Finding a wanted shear modulus among crystals of space group P2/m

Among 12 crystals of space group P2/m, I searched for one with a shear modulus of 45.03 GPa, within 2.00 GPa. The calculations used MACE-MPA-0 in MACE 0.3.16, one candidate per run.

Each candidate's volume per atom is known from earlier calculations, as follows:

| candidate | volume per atom (Å³) |
|---|---|
| NiMo3 | 14.540 |
| Li5PCl2 | 18.458 |
| Mg4SiSnO8 | 10.406 |
| MnFe2Ni3 | 11.546 |
| NaLiCo2O4 | 9.222 |
| FeMo3N4 | 9.569 |
| Ti2TaNbMo4 | 16.431 |
| Fe2CoNi | 11.461 |
| ScInSeO2 | 17.546 |
| Y4PClO4 | 17.114 |
| Fe3WSb4 | 18.664 |
| Hf3GeO8 | 11.991 |

Among crystals of space group P2/m, a larger volume per atom mostly goes with a lower shear modulus. That is what earlier results show. It guided my choice here.

The search began with Ti2TaNbMo4. That gives 65.02 GPa. The result is above the target. I moved to a crystal with a larger volume per atom, Li5PCl2 with 18.458 Å³. It comes out at 9.70 GPa. The last two results, on a straight line, reach the target at a volume per atom near 17.163 Å³. Among the candidates left, Y4PClO4 is nearest with 17.114 Å³. It comes out at 52.37 GPa. A straight line through the last two results puts the target at a volume per atom of about 17.345 Å³. ScInSeO2 comes nearest among those left, at 17.546 Å³. It gives 39.27 GPa. The short answer is that the search found nothing. In total it took four runs. Based on what we computed and on the search rule, the volume per atom we need lies between 17.114 Å³ and 17.546 Å³. I went through the candidates we had not tried yet. None of them has a volume per atom in that range. The best we got was 39.27 GPa, for ScInSeO2.